### Search over biaxial strain in the (001) plane for a chosen density of Ta2AsP (Imm2)

Which biaxial strain in the (001) plane brings the density of Ta2AsP (Imm2) to 11.70 g/cm³, give or take 0.02 g/cm³? The answer comes from PBE calculations in GPAW 26.7.0. At present, the runs are limited to -3, -2, -1 and 0 %.

At 0 %, the starting run gives 11.58 g/cm³. The value so far is too low. Since stretching a crystal usually lowers its density, the next run uses -2 %, which gives 11.81 g/cm³. A straight line through the last two runs reaches the target at about -1.0 %. The nearest available setting is -1 %, which gives 11.69 g/cm³. That result is close enough to 11.70 g/cm³, and the search stops after three runs.